**Search over biaxial strain in the (111) plane for a chosen volume per atom of BAs (zinc blende)**

At which biaxial strain in the (111) plane does the volume per atom of BAs (zinc blende) come to 13.834 Å³, within 0.040 Å³? This was answered with PBEsol calculations in VASP. Runs were possible only at -1.6, -0.8, 0, +0.8 and +1.6 %.

Run 1 was made at 0 % and gave 13.632 Å³.

The value so far was too low. Since stretching a crystal usually gives it more volume, the next run used +1.6 %, which gave 14.018 Å³.

From a straight line through the last two points, the target lay at about +0.84 %. A run at the nearest available setting, +0.8 %, returned 13.824 Å³.

As this lay within the tolerance, the search stopped here, having used three runs.

All runs described above are listed below in the order in which they were made.

```
strain (%)  volume per atom (Å³)
0                         13.632
1.6                       14.018
0.8                       13.824
```